We search 13 crystals that contain cadmium for a band gap of 1.754 eV. The tolerance is 0.070 eV. Candidates are calculated one after the other with WC in SIESTA. For each candidate, the formation energy is known from earlier calculations. The values are as follows.

```
candidate	formation energy (eV/atom)
Cd3TeSe2 (Immm)	-0.4303
ScCdS2Cl (P2/m)	-1.2423
Cd2PbS3 (Cmmm)	-0.3378
Cd2Re2O7 (Fd-3m)	-1.4800
Ga2CdS4 (I-4)	-0.7164
ZnCdGe2O6 (R3)	-1.6574
CdNi4Ge (P-6m2)	-0.0324
ZnCd2HgS4 (Cm)	-0.6748
Zn3CdO4 (P-43m)	-1.4026
MgZn2CdTe4 (P3m1)	-0.4078
Cd3TeS2 (I-4m2)	-0.5114
Cd2GeSnAs4 (I-4)	-0.0597
ZnCd2HgS4 (P1)	-0.6729
```

This trend holds for crystals that contain cadmium in earlier results: a higher formation energy mostly means a smaller band gap. It guides the next choice.

A first calculation, for ZnCd2HgS4 (Cm), gives 1.020 eV. Since the value is too low, we try Zn3CdO4. Its formation energy of -1.4026 eV/atom is lower. The result is 0.405 eV. Zn3CdO4 breaks the rule of thumb. Its result lies further from the target. Other factors besides formation energy matter. The search continues. Since the value is too low, we try ZnCdGe2O6. Its formation energy of -1.6574 eV/atom is lower. The result is 1.746 eV. The result is close enough to 1.754 eV, so this is the crystal looked for.